Finding a crystal with the wanted band gap among crystals that contain lead

To find which of 14 crystals that contain lead had a band gap of 2.7 eV (tolerance 0.1 eV), I calculated the band gap candidate by candidate using VASP with SCAN. Before these runs, the structures had already been relaxed with PBEsol.

For every candidate the mean atomic mass was already available, as listed below.

\begin{tabular}{lrr}
\hline
candidate & structure & mean atomic mass (u) \\
\hline
Ge2Pb3C & Cm & 129.8 \\
PbSe & rock salt & 143.1 \\
LiLaPbP2 & Pmmm & 83.0 \\
CaHf2PbO6 & P4mm & 70.0 \\
Ge7Pb3 & R3m & 113.0 \\
GePb2Se3 & P-3m1 & 120.7 \\
CaZr2PbO6 & P4/mmm & 52.6 \\
HgPbS2 & P4/mmm & 118.0 \\
LaTaPb2O6 & C2/m & 83.0 \\
Ba2Sr2Zr2SnPbO12 & P-4m2 & 57.5 \\
MnCdFePb & P4mm & 107.6 \\
PbZrO3 & cubic perovskite & 69.3 \\
Pb5TeSe2S2 & I4mm & 138.6 \\
NbSnPb2O6 & I4mm & 72.2 \\
\hline
\end{tabular}

In earlier results for crystals that contain lead, the band gap was mostly smaller when the mean atomic mass was higher, which I used to pick the next candidate. First I calculated LaTaPb2O6. Its band gap was 2.1 eV. The result fell short, so the next pick was PbZrO3, which has a lower mean atomic mass (69.3 u). That gave 2.7 eV. After two runs, PbZrO3 gave 2.7 eV, which was within tolerance.